Among 13 crystals of four elements, we seek one whose effective hole mass is 1.606 mₑ, within 0.080 mₑ. Calculations with PBEsol in CP2K check the candidates one at a time. Before these calculations, the structures had been relaxed with r2SCAN. Past calculations have worked out the band gap for each of these crystals. The table below collects them.

| candidate | band gap (eV) |
|---|---|
| Sr2ScTaO6 (P4/mmm) | 1.357 |
| Si2GeSnO8 (Imm2) | 2.516 |
| Pb4TeSO10 (Cm) | 1.650 |
| ZrSiSn2O6 (Amm2) | 1.887 |
| KScSn2O6 (Amm2) | 1.123 |
| ZrHf2GeO8 (C2/m) | 2.276 |
| ZrHf6SnO16 (Amm2) | 4.037 |
| MgCd6Te6Se (Cm) | 0.622 |
| LaLuTa2O8 (P2) | 3.979 |
| ZrHfGe2O8 (Cm) | 3.541 |
| KScZr2O6 (Amm2) | 3.348 |
| AlGa2In3P6 (Pm) | 1.021 |
| HfTiPb2O6 (Amm2) | 2.652 |

For crystals of four elements, earlier results point one way. When the band gap is larger, the effective hole mass is mostly larger too. That helps decide which candidate to try.

ZrHf2GeO8 comes first. It gives 1.956 mₑ. That is too high. So the next crystal should have a smaller band gap. We pick Pb4TeSO10, with 1.650 eV. It gives 1.567 mₑ. So the search has found its crystal. It took two runs.